We want to find the share of Br replaced by Cl that brings the band gap of CsBr (CsCl type) to 6.00 eV, give or take 0.04 eV, using HSE06@PBE in GPAW. The crystal structures were relaxed beforehand with PBEsol. Runs can be done at 0, 25, 50, 75 and 100 %, but not at any setting in between or beyond.

A first calculation at 75 % yields 6.31 eV.

Since the result is too high and the direction is not yet known, we make a second run at 50 %. The result is 6.00 eV.

That is close enough to the target of 6.00 eV, so the search ends after two runs.